At which biaxial strain in the (111) plane does the in-plane stress of AlPt3 (Cu3Au type) equal 8.16 GPa, within 0.90 GPa? PBEsol calculations in Quantum ESPRESSO are used to answer this. Runs are available at -2, -1, +1 and +2 % and at no intermediate or further settings.

The first calculation is done at -2 % and gives -10.92 GPa.

So far the result is too low. From physics, more stretching needs more tensile stress. Accordingly, -1 % was run next, and it gave -5.07 GPa.

A linear estimate from the last two results gives about +1.3 %. The closest setting that can be used is +1 %, and it gives 4.33 GPa.

The straight line through the two most recent results crosses the target at about +1.8 %. At +2 %, the nearest setting available, the result is 7.95 GPa.

This meets the target within the tolerance. The search stops here, with four runs made in total.